The aim is to identify, among 11 crystals of space group P4/mmm, a crystal whose Fermi velocity is 2.1 ×10⁵ m/s within 0.2 ×10⁵ m/s. Candidates are calculated sequentially with r2SCAN-L, using VASP 6.6.1.

The following table lists the mean atomic mass, already known, for each candidate.

```
candidate  mean atomic mass (u)
VGa                        60.3
In2Pd                     112.0
Ti2InW                     98.6
FePt                      125.5
CaNiO2                     32.7
In2Ir                     140.6
FeNiPt2                   126.2
CaCrO2                     31.0
Ti2NiW                     84.6
Ti2CuW                     85.8
TiRh                       75.4
```

Within crystals of space group P4/mmm, earlier results associate a higher mean atomic mass mostly with a higher Fermi velocity, which guides the choice.

The first candidate is In2Ir, with a calculated Fermi velocity of 8.0 ×10⁵ m/s.

As the result lies above the target, CaNiO2 is chosen next for its lower mean atomic mass of 32.7 u. It yields 2.2 ×10⁵ m/s.

This lies within the tolerance, which identifies this crystal as the one sought.